This search looks for the strain along [010] under uniaxial stress that gives SnPb5Se2S4 (C2/m) a density of 7.28 g/cm³. The tolerance is 0.01 g/cm³. Each run uses PBE in VASP 6.6.1. The search is limited to -3, -1.5, 0, +1.5 and +3 %. Runs cannot be made at any other setting.

A first calculation at +1.5 % gives 7.15 g/cm³. The value so far is too low. It is known that stretching a crystal usually lowers its density. The next setting is therefore −1.5 %. It gives 7.23 g/cm³.

A straight line through the last two runs reaches the target at about −3.4 %. The nearest available setting is −3 %. It gives 7.28 g/cm³. This lies within the tolerance. The search took three runs.